SiO2 (P3_121): finding the biaxial strain in the (0001) plane that gives a target band gap

This section finds the biaxial strain in the (0001) plane that gives SiO2 (P3_121) a band gap of 5.565 eV, within 0.010 eV. All runs used PBEsol as implemented in the unnamed code. Only 0, +1.2, +2.4 and +3.6 % are available as settings for the runs.

At +2.4 %, the result is 5.607 eV.
Since the result is too high, we tried 0 % to see the trend. It gives 5.720 eV.
From a straight line through the last two results, the target lies at about +3.3 %. At +3.6 %, the closest setting, the value is 5.540 eV.
+2.4 % and +3.6 % are adjacent settings, and the target of 5.565 eV falls between their results. Neither result lies within the tolerance. The search therefore ends without a match. The nearest result is 5.540 eV, from +3.6 %. By linear interpolation, the target would be reached near +3.2 %.